Exercise: at which biaxial strain in the (001) plane does the strain normal to the plane of SnSiO4 (P2) reach 0.719 %, within 0.100 %? We answer this with calculations using PBE in CP2K. Calculations are available only at -2, -1, +1 and +2 %.

The first run is at +2 %. It gives -1.100 %.

We have a value that is too low. It is known that a crystal that is stretched in a plane usually gets thinner across it. This points to -1 % as the next setting. That run gives 0.694 %.

The result lies within the tolerance. We are done after two runs.